We look for the pressure that gives In3Pd3Sn2 (R3m) a density of 8.763 g/cm³, within 0.050 g/cm³, using PET-MAD-S 1.6 calculations in UPET. The settings that can be run are 0, 2, 4 and 6 GPa, and nothing in between.

Starting at 2 GPa, the result is 8.919 g/cm³. So far the result is too high, and it is known that pressure raises the density. The search therefore continues with 0 GPa and obtains 8.661 g/cm³. In the end, neither 0 GPa nor 2 GPa gives a result within the tolerance, although 8.763 g/cm³ lies between their results and the two settings are neighbours. The closer one is 0 GPa, at 8.661 g/cm³. A straight line through both results hits the target near 0.8 GPa.